Finding the strain along [0001] under uniaxial stress that gives Co3Pd (P-3m1) the wanted density

The aim is to locate the strain along [0001] under uniaxial stress for which Co3Pd (P-3m1) has a density of 10.282 g/cm³, accurate to 0.010 g/cm³, and VASP calculations at the PBEsol level serve this purpose. Only the settings -3, -1.5, 0, +1.5 and +3 % are accessible to the calculations, which restricts the comparison to these points.

A calculation at +1.5 % provides the starting value of 10.065 g/cm³.

The result so far was too low, and since stretching a crystal usually lowers its density, the next run used -1.5 %, which gave 10.216 g/cm³.

The last two results, joined by a straight line, point to a setting of about -2.8 %. The nearest one, -3 %, gives 10.280 g/cm³.

As this result falls within the tolerance around the target of 10.282 g/cm³, the search stopped at this point.